The volume per atom of AlCuS2 (I-42d) as a function of the strain along [001] under uniaxial stress

To determine the strain along [001] under uniaxial stress at which AlCuS2 (I-42d) attains a volume per atom of 18.918 Å³, within 0.008 Å³, a series of PBE calculations was carried out in GPAW. Only the settings -2, -1, 0, +1 and +2 % can be examined, as the runs are restricted to these values.

The search begins at -1 %, where the value is 18.857 Å³. It is known that stretching a crystal usually gives it more volume. As the result so far was too low, the search continued with 0 %, yielding 18.899 Å³.

The previous step fell short of the target, so the setting was taken further, to +2 %, where the value is 18.984 Å³. The target lies between the results at 0 % and +2 %, so the next calculation is made at +1 %, between them. It gives 18.941 Å³. The search thus closes without a match. The results at 0 % and +1 % lie on either side of the target of 18.918 Å³, with 0 % the nearer at 18.899 Å³, but neither is within the tolerance. Joining the two results by a straight line puts the target at approximately +0.5 %.